Out of 10 films with (11-20) faces, the goal is one with an ionisation energy of 4.9 eV, within 0.1 eV. Candidates are calculated one after another with PBE+D3 in CP2K. The crystal structures were relaxed beforehand with PBE, not with the method used for these values. From earlier calculations we already know the band gap of each candidate:

```
candidate          crystal structure                    film  band gap (eV)
Ca2NF(11-20)                    R-3m                   7.1 Å          0.988
Cd5Te4S(11-20)                   R3m                   6.9 Å          1.519
Ga2In2AsP3(11-20)                R3m                   8.2 Å          1.319
Zn6Cd2SeS7(11-20)                  –  8 Å, Se at the surface          2.247
Na3Li3Sb2(11-20)                P3m1                  10.1 Å          0.699
CaCd2As2(11-20)                P-3m1                   8.9 Å          0.400
GaInAs2(11-20)                   R3m                   4.2 Å          1.531
Al2O3(11-20)                    R-3c                   9.6 Å          3.181
Ga4SbAsP2(11-20)                 R3m                   8.1 Å          1.057
La2SO2(11-20)                  P-3m1                   4.1 Å          2.799
```

Looking at earlier results for films with (11-20) faces, the ones with a larger band gap mostly show a higher ionisation energy, so the band gap serves as a guide in the choice. For Ca2NF(11-20), the first one tried, the ionisation energy is 2.9 eV. To bring the value up, the next candidate needs a larger band gap. That is Zn6Cd2SeS7(11-20), with 2.247 eV, which gives 6.1 eV. The linear estimate through the last two runs is a band gap near 1.775 eV. The best match left is GaInAs2(11-20), with 1.531 eV, giving 5.2 eV. A linear estimate from the last two results suggests a band gap of about 1.292 eV. Among those left, Ga2In2AsP3(11-20) is closest with 1.319 eV. Its result is 5.2 eV. The result is above the target, so I moved to a crystal with a smaller band gap, namely Ga4SbAsP2(11-20) (1.057 eV). That gives 4.9 eV. So this crystal is the one, found after five runs.